The aim is a minimum optical phonon frequency of 47.3 cm⁻¹ (within 3.0 cm⁻¹) among 9 crystals that contain lutetium. PBE calculations in GPAW treat one candidate at a time.

As a starting point, the table below gives the bulk modulus of each candidate from earlier calculations.

```
candidate      structure  bulk modulus (GPa)
LuAuSn      half-Heusler               84.89
Lu2ZnS4           spinel               69.88
CaLu2S4           spinel               61.38
CsRbLu2Se4          C2/m               36.28
Lu2Al2InAs          Amm2               72.05
LuZnAlPd           F-43m               99.44
LuAl2        cubic Laves               84.22
LuH2            fluorite               92.14
LuPd2             I4/mmm              110.07
```

The choice of candidates relies on a trend from earlier results for crystals that contain lutetium: a higher bulk modulus mostly goes with a higher minimum optical phonon frequency.

1. First in line is LuAl2, with a minimum optical phonon frequency of 109.6 cm⁻¹.
2. A lower bulk modulus is needed, and Lu2Al2InAs (72.05 GPa) is calculated next, returning 55.6 cm⁻¹.
3. Following a straight line through the last two results points to a bulk modulus of roughly 70.18 GPa. The nearest candidate, Lu2ZnS4 with 69.88 GPa, gives 48.7 cm⁻¹.

With this, the crystal sought is found after three runs.